Solution: choosing the strain along [0001] under uniaxial stress that gives Ga4InSb5 (R3m) its wanted mean nearest-neighbour distance

For Ga4InSb5 (R3m), find the strain along [0001] under uniaxial stress at which the mean nearest-neighbour distance comes to 2.623 Å within 0.001 Å. Each run is a calculation with LDA in CP2K. Results can be obtained for -1.5, -1, -0.5 and 0 %, and for no other settings.

Run one is made at 0 % and gives 2.637 Å. So far the result is too high, and stretching a crystal usually moves its atoms apart. This points to -0.5 % as the next setting. It gives 2.631 Å. Drawing a straight line through the last two results puts the target at about -1.17 %, so -1 % is run next and gives 2.627 Å. The straight line through the last two points meets the target near -1.50 %. Next, then, is -1.5 %, with 2.623 Å. This is within the tolerance, so the search ends here.